**Finding a target minimum direct gap among crystals that contain tungsten**

This search goes through 14 crystals that contain tungsten to find one with a minimum direct gap of 1.287 eV within 0.040 eV. Candidates are calculated one by one using LDA in GPAW 26.7.0. All structures used here were first relaxed with rVV10.

We already know the mean atomic mass of all candidates. Here it is:

```
candidate,mean atomic mass (u)
WMo3Te8 (P-6m2),124.37
WMoTe4 (Cm),131.70
WMoTe2S2 (P3m1),99.85
WMoTe4 (C2/m),131.70
WMoSeS3 (P3m1),75.82
WTe2 (P6_3/mmc),146.35
WMoO6 (Pm),46.97
W3MoS8 (P-6m2),75.33
W2SeS3 (P3m1),90.47
W4Te7Se (Pm),142.29
WTeSe (P-3m1),130.14
WO2 (R3m),71.95
WS2 (R3m),82.65
WMoTe3S (P3m1),115.77
```

We can use a trend from earlier results here. For crystals that contain tungsten, those with a higher mean atomic mass mostly have a smaller minimum direct gap.

First we calculate W4Te7Se and get 0.765 eV.

Since the result is too low, the next candidate should have a lower mean atomic mass. We take WMoTe2S2 (99.85 u) and get 1.148 eV.

Fitting a straight line to the last two results gives a mean atomic mass of about 84.45 u. The best match left is WS2 (82.65 u), which comes out at 1.734 eV.

Drawing a straight line through the last two points, we expect the target near a mean atomic mass of 95.77 u. We pick W2SeS3 (90.47 u), the nearest remaining, and get 1.270 eV.

That matches the target within the tolerance, and the search ends with this crystal.